## Adjustment of pressure to reach a prescribed volume per atom for HfTi2MoSi4 (Pmm2)

At which pressure does the volume per atom of HfTi2MoSi4 (Pmm2) come to 15.032 Å³, within 0.040 Å³? This is answered by PBE calculations carried out in GPAW. Runs are restricted to 0, 2, 4 and 6 GPa, and no other settings can be used.

The first run, at 0 GPa, gives 15.568 Å³.

It is known that pressure lowers the volume per atom. With the current value too high, 4 GPa was therefore chosen next, and 15.006 Å³ was obtained. With this, 15.032 Å³ is matched within the tolerance after two runs, and the search is closed.